### Selecting from crystals of space group P31m that contain antimony by formation energy

Among 11 crystals of space group P31m that contain antimony, one with a formation energy within 0.02 eV/atom of -0.55 eV/atom is sought. Calculations with PET-OMat-S in UPET are run for one candidate at a time.

Earlier calculations give the mean nearest-neighbour distance for every candidate, as listed here.

```
candidate       mean nearest-neighbour distance (Å)
Al2GaIn3Sb3As3                                 2.65
Ga3InSb2N6                                     2.03
ZrRuSb                                         2.71
Al2In3BSb3P3                                   2.35
Al3In3SbAs2P3                                  2.53
AlIn3B2Sb3P3                                   2.28
Al3GaB2Sb6                                     2.47
Al3In3Sb2AsP3                                  2.56
AlGa2In3Sb3As3                                 2.65
Ga6Sb3As2P                                     2.50
Ga6Sb3AsP2                                     2.49
```

Among crystals of space group P31m that contain antimony, a larger mean nearest-neighbour distance has mostly gone with a lower formation energy in earlier results, and the search uses this as a guide. The first candidate is Ga6Sb3AsP2, and its formation energy comes out as -0.20 eV/atom. Too high. The search turns to ZrRuSb, whose mean nearest-neighbour distance of 2.71 Å is larger, and finds -0.54 eV/atom. Here the search is complete. This is the crystal that matches -0.55 eV/atom.